For LuYO3 (P3m1), we searched for the biaxial strain in the (0001) plane yielding a mean nearest-neighbour distance of 2.216 Å within 0.002 Å, with each run calculated at the PBEsol level in ABINIT 10.8.3. Runs can be carried out only at -1, 0, +1 and +2 %, with no intermediate settings.

A first calculation at +1 % gives a value of 2.242 Å. It is known that stretching a crystal usually moves its atoms apart. As the value reached so far is too high, the search moves to the side this points to, where -1 % gives 2.215 Å. Since this is within the tolerance, the search is complete after two runs.